The band gap of crystals of space group Immm: a search for a given value

Among 8 crystals of space group Immm, a crystal with a band gap of 0.86 eV within 0.07 eV is sought. The candidates are calculated one after another with PBE in VASP 6.6.1. Each candidate's mean atomic mass, already known, is given in the table below.

```
candidate      mean atomic mass (u)
Sc2BN3                         23.8
Ge3SnO8                        38.7
NaO                            19.5
Al6NiRh2Ru3                    60.8
ZrHf2Si4SnO16                  39.0
NiPd2Si6                       48.9
YGa4N5                         43.8
Sc6AlN7                        28.2
```

The choice of candidates was guided by earlier results for crystals of space group Immm, according to which those with a higher mean atomic mass mostly show a smaller band gap.

1. For NiPd2Si6, the first crystal calculated, the band gap comes out as 0.00 eV.
2. The result lies below the target. Accordingly, Ge3SnO8, whose mean atomic mass of 38.7 u is lower, is calculated next and gives 0.87 eV.

The target of 0.86 eV is reached within the tolerance, and the search was completed after two runs with this crystal.